# Finding the biaxial strain in the (111) plane that gives Au (fcc) a chosen density

Which biaxial strain in the (111) plane gives Au (fcc) a density of 19.50 g/cm³? A result within 0.02 g/cm³ counts as a hit. Runs are made with EAM in LAMMPS 22 Jul 2025. The runs are limited to -1.5, -0.75, 0, +0.75 and +1.5 %.

We begin with 0 %. This gives 19.26 g/cm³.
So far the result is too low. Since stretching a crystal usually lowers its density, we move to -1.5 %. The result is 19.49 g/cm³.
The tolerance is met. The search took two runs in total.